For InSe (R3m), the lattice parameter a should come to 3.938 Å, within 0.006 Å, and the task is to find the pressure that does this. Calculations are made with PBEsol+D3 in GPAW. For reference, the settings that can be run are 0, 1.5, 3 and 4.5 GPa. Values in between cannot be computed directly.

First run: at 4.5 GPa, the value is 3.867 Å. The value so far is too low. Since pressure usually shortens the lattice parameters, the next run moves to 1.5 GPa, which gives 3.939 Å.

With this result inside the tolerance, the search is complete after two runs. Between the runs, an interpolation puts the exact value of 3.938 Å at about 1.54 GPa.